The following runs, performed with r2SCAN in the unnamed code, seek the pressure that brings the basal-plane Drude plasma energy of CaCuO2 (P4/mmm) to 5.53 eV, with a tolerance of 0.02 eV. Calculations are available only at the following settings: 0, 5, 10 and 20 GPa.

A first calculation at 0 GPa returns 5.32 eV. At the extreme setting used first, the value was too low. This leaves only the settings on one side to be tried. The run at 5 GPa gives 5.43 eV.

A linear estimate based on the last two results places the target near 9.5 GPa. The closest setting that can be used is 10 GPa, and it yields 5.52 eV. This value meets the target of 5.53 eV within the tolerance, which concludes the search.